Searching among crystals of four elements for a chosen band gap

We search 12 crystals of four elements for one with a band gap of 2.590 eV, give or take 0.100 eV, running PBE in SIESTA for one candidate at a time. We take structures that were relaxed beforehand with PBEsol, not with the method of these calculations. The table below gives the mean atomic mass, known in advance, for each candidate.

<table>
<tr><th>candidate</th><th>mean atomic mass (u)</th></tr>
<tr><td>MgZnAl4O8 (F-43m)</td><td>23.3</td></tr>
<tr><td>NaLaZn2Ag2 (Cm)</td><td>84.7</td></tr>
<tr><td>Al2Ga3InSb6 (Cm)</td><td>92.4</td></tr>
<tr><td>AlGa2InO6 (R3)</td><td>37.7</td></tr>
<tr><td>La2AlBiO6 (P4/mmm)</td><td>61.0</td></tr>
<tr><td>ZrTiCo4Si4 (C2/m)</td><td>48.7</td></tr>
<tr><td>LaRu2BiO6 (R32)</td><td>64.6</td></tr>
<tr><td>SiGeSn2O8 (Cmmm)</td><td>38.8</td></tr>
<tr><td>HfGe5N4O6 (Cm)</td><td>43.4</td></tr>
<tr><td>Ba2TiSnO6 (Fm-3m)</td><td>53.7</td></tr>
<tr><td>FeCo6RuSi8 (R3)</td><td>45.9</td></tr>
<tr><td>LaMg2TaN4 (I-4m2)</td><td>53.1</td></tr>
</table>

Within crystals of four elements, earlier results show that a higher mean atomic mass mostly means a smaller band gap. The search relies on this rule for these crystals only.

Starting candidate LaRu2BiO6. Result: 0.000 eV.

We need a higher value and turn to MgZnAl4O8, with a lower mean atomic mass of 23.3 u. It returns 4.601 eV.

A straight line through the last two results puts the target at a mean atomic mass of about 41.4 u. Of the candidates left, HfGe5N4O6 comes nearest (43.4 u) and gives 1.414 eV.

From the last two results, a straight line places the target at a mean atomic mass of about 36.0 u. AlGa2InO6, with 37.7 u, lies closest and yields 2.651 eV.

That settles it. This crystal is the one sought, found after four runs.